Which of 10 crystals that contain nitrogen has a density of 7.1 g/cm³, within 0.3 g/cm³? The density is calculated with r2SCAN in VASP, one candidate at a time. To guide the search, we use the mean atomic mass of each candidate, which is already available:

| candidate | structure | mean atomic mass (u) |
|---|---|---|
| TaCrWN3 | P3m1 | 76.5 |
| Zr3Ge3N8 | R-3m | 43.1 |
| ScAl2GeNO | R-3m | 33.6 |
| Y2In3N5 | Immm | 59.2 |
| NaN3 | I4/mcm | 16.3 |
| Zr4N3 | R3m | 58.1 |
| Zr3Hf5N8 | P2/m | 79.9 |
| Hf2TiNbN4 | R3m | 69.2 |
| Y2In3BN6 | Cm | 51.4 |
| Ge3Sn3N8 | P-6 | 49.0 |

Earlier calculations on crystals that contain nitrogen show that the density mostly increases with the mean atomic mass. This rule, which we apply only to crystals that contain nitrogen, guides the choice.

A calculation for NaN3 comes first and yields 1.4 g/cm³. We are below the target, so we move to Ge3Sn3N8, with a higher mean atomic mass of 49.0 u. Its result is 5.7 g/cm³. The linear estimate from the last two results is a mean atomic mass of about 59.6 u. We take Y2In3N5, whose mean atomic mass of 59.2 u is nearest, and obtain 7.3 g/cm³. This crystal meets the requirement, and we stop here after three runs.